At what biaxial strain in the (110) plane does the density of BaSrMo2O6 (P4/mmm) reach 6.562 g/cm³, to within 0.010 g/cm³? This question is addressed here by calculations with PBEsol in VASP 6.6.1. The set of settings at which calculations were possible is limited to -1, 0, +1 and +2 %.

A first run is made at +1 %, giving 6.637 g/cm³. The search has so far produced a value that is too high. As stretching a crystal usually lowers its density, the next run is made at +2 %, which returns 6.558 g/cm³. The result is therefore within the tolerance, and the search concludes. The runs, when interpolated, suggest that the value would equal 6.562 g/cm³ exactly at about +1.95 %.